Search over biaxial strain in the (0001) plane for a target strain normal to the plane of ZnHgSeS (R3m)

Which biaxial strain in the (0001) plane gives ZnHgSeS (R3m) a strain normal to the plane of 1.21 % within 0.20 %? Calculations with LDA in CP2K 2026.2 answer this. Only -3, -1.5, +1.5 and +3 % can be used as settings for the runs.

A first calculation at -3 % returns 2.43 %. The current value is too high. It is known that a crystal that is stretched in a plane usually gets thinner across it. Accordingly, -1.5 % comes next and yields 1.21 %. This meets the target within the tolerance, which ends the search.